# Finding a crystal with the wanted work function among films with (100) faces

Among 13 films with (100) faces, we want one whose work function comes to 4.9 eV, within 0.1 eV. Calculations run one candidate at a time with PBEsol in VASP.

Earlier calculations give the mean nearest-neighbour distance of each candidate, listed below.

```
candidate,crystal structure,film,mean nearest-neighbour distance (Å)
Zr2InCo2(100),P4/mbm,7.1 Å,2.5653
NiIrSi2(100),Pmn2_1,6.9 Å,2.2904
CuSnO2(100),I4mm,7.7 Å,2.0012
Sn3Pb2Sb5(100),–,"15 Å, Pb at the surface",3.0210
VCuTeO(100),P4/nmm,7.2 Å,2.1694
SiC(100),Ama2,7.2 Å,1.7192
YTiGe(100),P4/nmm,10.0 Å,2.7469
Ru2AsP(100),Pmn2_1,4.8 Å,2.3264
Co3Pd(100),Imm2,3.9 Å,2.3467
Ti8CN3(100),Cmmm,7.0 Å,2.0253
Hf2Cu(100),I4/mmm,4.7 Å,2.7359
LaScGe(100),I4/mmm,8.6 Å,2.8954
CeNi2Ge2(100),I4/mmm,8.2 Å,2.4342
```

In earlier results for films with (100) faces, the ones whose mean nearest-neighbour distance is larger mostly have a work function that is smaller, so the mean nearest-neighbour distance is a useful guide here.

First up is Co3Pd(100), with a work function of 4.7 eV.

That is too low, so a crystal with a smaller mean nearest-neighbour distance is next: VCuTeO(100), whose mean nearest-neighbour distance is 2.1694 Å. It gives 4.5 eV.

The result for VCuTeO(100) moved away from the target, against the rule of thumb, so the mean nearest-neighbour distance is clearly not all that counts. We carry on with the search. Since the result is too low, CuSnO2(100) is chosen next for its smaller mean nearest-neighbour distance of 2.0012 Å. The result is 4.9 eV.

That fits the target of 4.9 eV, so this crystal is the answer.